The target is a Young's modulus of 108 GPa, with a tolerance of 8 GPa, and the candidates are 9 crystals that contain indium. Their Young's modulus is calculated individually with MACE-MPA-0 in MACE. Values of the formation energy are available for every candidate from prior calculations. They are given in the table.

```
candidate       structure  formation energy (eV/atom)
Y2Sc4AlInN8          Fmmm                       -1.44
InAg7O4              P2/m                       -0.23
AlGaIn2P4           P-42m                       -0.37
Al2GaIn3Sb3As3       Pmm2                       -0.21
LuScIn2O6           P-3m1                       -2.65
ScInN2               Pmm2                       -0.82
AlGaInSbAs2            C2                       -0.26
InTlB2O6              R-3                       -1.96
ThInIr              P-62m                       -0.76
```

For crystals that contain indium, previous calculations indicate that the Young's modulus is mostly lower where the formation energy is higher. The candidates are selected on this basis. The search begins with AlGaIn2P4. Its Young's modulus is 99 GPa. The value lies below the target. Choosing a lower formation energy, the next candidate is ThInIr at -0.76 eV/atom, giving 106 GPa. The result for ThInIr, 106 GPa, meets the target of 108 GPa. The search ends after two runs.